For NbVC (P3m1), the share of Nb replaced by W is varied until the volume per atom is within 0.040 Å³ of 12.329 Å³. The runs use PET-OMat-S in UPET. No runs can be made at settings other than 0, 33.3, 66.7 and 100 %.

Starting at 66.7 %, the result is 12.052 Å³. A second run at 33.3 % is needed to establish the direction, since the first value is too low. It gives 12.314 Å³. This meets the target within the tolerance. The search ends after two runs.